Among 14 crystals of three elements, we calculate the volume per atom of one candidate at a time with LDA in CP2K, looking for one within 0.70 Å³ of 9.06 Å³. What we already know is the mean atomic mass of each crystal:

<table>
<tr><th>candidate</th><th>mean atomic mass (u)</th></tr>
<tr><td>Mg4Te3Se (Pmm2)</td><td>70</td></tr>
<tr><td>AlBSb2 (Pmma)</td><td>70</td></tr>
<tr><td>In4Sb3N (P-4m2)</td><td>105</td></tr>
<tr><td>Zn6Te5Se (C2/m)</td><td>92</td></tr>
<tr><td>GaBP2 (P3m1)</td><td>36</td></tr>
<tr><td>Ca2ZnN2 (I4/mmm)</td><td>35</td></tr>
<tr><td>ZnCdSe2 (Pmc2_1)</td><td>84</td></tr>
<tr><td>In2SeS (P4/mmm)</td><td>85</td></tr>
<tr><td>Pb2TeS (P4/mmm)</td><td>144</td></tr>
<tr><td>GaAlAs2 (Pmc2_1)</td><td>62</td></tr>
<tr><td>TiSnC2 (R-3m)</td><td>48</td></tr>
<tr><td>MnZnS2 (R3m)</td><td>46</td></tr>
<tr><td>ScAl3N4 (Pm-3m)</td><td>23</td></tr>
<tr><td>AgGaS2 (Pmn2_1)</td><td>60</td></tr>
</table>

Past results for crystals of three elements point the way, since a higher mean atomic mass in these crystals has mostly come with a larger volume per atom.

The search begins with ZnCdSe2, giving 24.53 Å³.

That is too high, so the next pick has a lower mean atomic mass: ScAl3N4, at 23 u. It gives 8.93 Å³.

So this is the crystal we set out to find, and it took two runs to get there.